Which shear strain between [1-100] and [0001] brings the band gap of BN (wurtzite) to 4.968 eV, give or take 0.005 eV? Runs with PBEsol in Quantum ESPRESSO settle it. The available runs cover 0, +1.5, +3 and +4.5 % and nothing in between.

A first run at 0 % returns 5.017 eV. The search began at one boundary of the settings, where the value proved too high. Moving to the only side left, it tries +3 % and finds 4.965 eV. The value meets the target of 4.968 eV within the tolerance. The search is complete after two runs.